A band gap of 0.59 eV, within 0.10 eV, is the target for a search among 9 crystals that contain tin. Each candidate is calculated in turn with optB88-vdW in CP2K 2026.2. All structures had previously been relaxed using r2SCAN.

Known values of mean atomic mass for all candidates are given in the following table.

| candidate | mean atomic mass (u) |
|---|---|
| Si2Ge4SnPb (I-4) | 84.07 |
| BaSr2Sn3O9 (P4/mmm) | 54.18 |
| Cu2AgSn (Heusler) | 88.42 |
| Si3Ge4Sn (I2_12_12_1) | 61.69 |
| Si3Sn (P2_1/m) | 50.74 |
| SnSiO4 (P-42_1m) | 35.13 |
| Si4GeSnN8 (Pm) | 29.70 |
| CdSnO2 (P2_1/m) | 65.78 |
| HfSnO4 (P-42_1m) | 60.20 |

The choice is guided by earlier results for crystals that contain tin, in which a higher mean atomic mass mostly came with a smaller band gap.

Calculation of the first candidate, Cu2AgSn, yields 0.00 eV.

As the last value lies below the target, Si2Ge4SnPb, with a lower mean atomic mass of 84.07 u, follows. It yields 0.00 eV.

With the result too low, CdSnO2 is calculated next, as its mean atomic mass of 65.78 u is lower. The value obtained is 0.60 eV.

This result is close enough to 0.59 eV, and the crystal is taken as the one sought. In total, three runs were made.